Which of the crystals of space group P3m1 that contain phosphorus has the desired density

The aim of this search is to find which of 10 crystals of space group P3m1 that contain phosphorus has a density of 5.07 g/cm³, within 0.10 g/cm³. The density is calculated with PET-OMAD-S in UPET for one candidate at a time. Each candidate's mean atomic mass is known from the outset and is listed below.

```
candidate	mean atomic mass (u)
GaInSbP	84
Al4Ga2P5N	35
Ga3AsP2	58
GaIn2SbP2	81
AlIn2As2P	73
Al5GaP6	33
Ga3SbP2	65
Al2InAs2P	58
Ga3BiP2	80
TaWMoP3	92
```

The choice was guided by a trend seen in earlier results for crystals of space group P3m1 that contain phosphorus, namely that a higher mean atomic mass mostly comes with a higher density.

The first candidate is Ga3SbP2, and its density comes out as 4.80 g/cm³. As this is below the target, the next candidate is AlIn2As2P, whose mean atomic mass of 73 u is higher. Its calculation yields 4.75 g/cm³. The result for AlIn2As2P moved away from the target, contrary to the rule of thumb, which shows that the mean atomic mass is not the only factor. The search nevertheless continues. With the result too low, GaIn2SbP2 is chosen next for its higher mean atomic mass of 81 u. It gives 5.07 g/cm³. This crystal is therefore the one that was sought, found after three runs.